# AlSb (wurtzite): density against biaxial strain in the (0001) plane

Runs in VASP with PBE are used to find the biaxial strain in the (0001) plane at which the density of AlSb (wurtzite) comes to 4.024 g/cm³, to within 0.005 g/cm³. The choice is restricted to -0.5, 0, +0.5 and +1 %.

First run at 0 %: the result is 4.084 g/cm³. So far the result is too high. It is known that stretching a crystal usually lowers its density. The search therefore moves to +0.5 %, which gives 4.053 g/cm³. The last two runs, joined by a straight line, point to about +0.97 %. The run is made at +1 %, the nearest setting, and gives 4.021 g/cm³. That is within the tolerance, so the search ends here.

The runs so far, listed in the order in which they were carried out.

\begin{tabular}{lr}
\hline
strain (\%) & density (g/cm³) \\
\hline
0 & 4.084 \\
0.5 & 4.053 \\
1 & 4.021 \\
\hline
\end{tabular}